## Target lattice parameter c of Ga3InO6 (Cm) and the pressure that yields it

Using VASP with PBE, we locate the pressure at which Ga3InO6 (Cm) reaches a lattice parameter c of 5.9621 Å to within 0.0030 Å. The available settings are limited to 0, 2.5, 5 and 7.5 GPa.

Our starting point is 0 GPa, with a result of 6.0099 Å. The current value is too high. Since pressure usually shortens the lattice parameters, the next run uses 2.5 GPa and gives 5.9846 Å. A straight line through the last two runs reaches the target at about 4.7 GPa. The nearest available setting is 5 GPa, which gives 5.9619 Å. This satisfies the tolerance, and the search concludes.

The next table records the complete sequence of runs described in this section, in the order in which we made them.

<table>
<tr><th>pressure (GPa)</th><th>c (Å)</th></tr>
<tr><td>0</td><td>6.0099</td></tr>
<tr><td>2.5</td><td>5.9846</td></tr>
<tr><td>5</td><td>5.9619</td></tr>
</table>